We want to find the biaxial strain in the (001) plane at which LaTeO (Cmce) has a volume per atom of 23.73 Å³, to within 0.02 Å³. The calculations are done with r2SCAN in VASP. No settings other than 0, +0.5, +1 and +1.5 % can be used for a run.

The first run, at +1 %, gives 24.03 Å³. Known from physics: stretching a crystal usually gives it more volume. With the current value too high, the search moves to +0.5 % and obtains 23.89 Å³.

From a linear estimate through the two most recent runs, the target should lie at about -0.07 %. The next run is at 0 %, the nearest available setting, and gives 23.74 Å³. Since this value is within the tolerance, we stop here, after three runs.